Finding the biaxial strain in the (0001) plane that gives CaSnBi2O6 (R-3) the minimum direct gap we want

Our task is to find the biaxial strain in the (0001) plane at which CaSnBi2O6 (R-3) has a minimum direct gap of 2.836 eV, within 0.010 eV. We shall do this by running WC calculations in FLEUR. A separate method, PBE, was used to relax the crystal structures before these calculations were run. Runs are possible at -1.5, -0.75, 0, +0.75 and +1.5 %, and at no other settings in between or beyond these.

Our first calculation is at 0 %. The result is 2.765 eV. Since the result is too low and one point tells us nothing about the direction, we add a run at −0.75 %. This gives 2.695 eV.

Fitting a straight line to the last two runs puts the target at about +0.76 %. Running at the nearest available setting, +0.75 %, we obtain 2.834 eV. That is close enough to the target of 2.836 eV, and we can stop.